The task is to find the biaxial strain in the (0001) plane at which SiGe (wurtzite) has a density of 3.95 g/cm³, within 0.01 g/cm³. For this, calculations are made with PBE in GPAW. Runs are restricted to a fixed set of settings, namely -2.4, -1.6, -0.8 and 0 %.

A value of 3.84 g/cm³ is found in the first run, which is made at -0.8 %.

A value that is too low has been obtained. As stretching a crystal usually lowers its density, the next run is made at -1.6 %. This run yields 3.89 g/cm³.

From the last two runs, a straight line gives about -2.56 % for the target. The closest available setting, -2.4 %, is chosen, and 3.95 g/cm³ is found.

The difference from the target, 3.95 g/cm³, is now within the tolerance, so the search can be ended.